Tuning the minimum direct gap of Al2GaAs2P (P3m1) by strain along [0001] under uniaxial stress

This search determines the strain along [0001] under uniaxial stress that brings the minimum direct gap of Al2GaAs2P (P3m1) to 1.270 eV, within 0.005 eV. Calculations use PBE and are performed in VASP. Runs are available only at the following settings: -1.5, -0.75, 0, +0.75 and +1.5 %.

The first run is made at 0 % and gives 1.260 eV.

The value is too low, and the direction of change is not yet known. A second run at +1.5 % gives 1.180 eV.

Reversing direction, the run at −0.75 % gives 1.284 eV.

−0.75 % and 0 % are neighbouring settings, and the target of 1.270 eV lies between their results. Neither result is within the tolerance. The closer one is obtained with 0 %: 1.260 eV. Linear interpolation between the two results reaches the target at about −0.31 %.